Searching crystals that contain phosphorus for a wanted minimum direct gap

Among 8 crystals that contain phosphorus, which one reaches a minimum direct gap of 1.4 eV, to within 0.1 eV? Candidates are calculated one by one with PBE in FLEUR. The crystal structures had been relaxed with PBEsol before these calculations. Here is the mean atomic mass of each candidate, known beforehand.

```
candidate           mean atomic mass (u)
BaIn2P2 (P6_3/mmc)                  85.8
Li2SbPO6 (R-3)                      26.3
AlIn2AsP2 (I-4m2)                   65.6
Al3Sb2P (I-4m2)                     59.2
SrCd2P2 (P-3m1)                     74.9
Al4As3P (Amm2)                      45.5
GaP (zinc blende)                   50.3
GaBP2 (P3m1)                        35.6
```

Among crystals that contain phosphorus, the mean atomic mass and the minimum direct gap have mostly moved in opposite directions in earlier results: where the mean atomic mass is higher, the minimum direct gap is usually smaller. The search uses this as a guide.

SrCd2P2 is calculated first and gives 0.9 eV. The value falls short, so I move to Al3Sb2P, where the mean atomic mass is lower (59.2 u). It gives 0.9 eV. Too low, so I pick Al4As3P, whose mean atomic mass is lower at 45.5 u. Its result is 1.4 eV. So this is the crystal that fits the target of 1.4 eV. The search ends after three runs.